### Finding the biaxial strain in the (10-10) plane that gives TlW3O9 (P6mm) its desired mean nearest-neighbour distance

The aim here is to find the biaxial strain in the (10-10) plane at which TlW3O9 (P6mm) attains a mean nearest-neighbour distance of 1.9785 Å, to within 0.0020 Å. The answer comes from calculations with PET-OMat-S, run in UPET 0.3.1. Calculations are available only at the following settings: -3.6, -2.4, -1.2 and 0 %.

The search begins at 0 %, where the result is 2.0248 Å. It is well established that stretching a crystal usually moves its atoms apart. As the current result was too high, the setting -1.2 % was the sensible next choice, and it returned 2.0074 Å. A straight line through the previous two results meets the target at approximately -3.2 %. Running at the nearest available setting, -3.6 %, gives 1.9783 Å. The result falls within the tolerance, which concludes the search.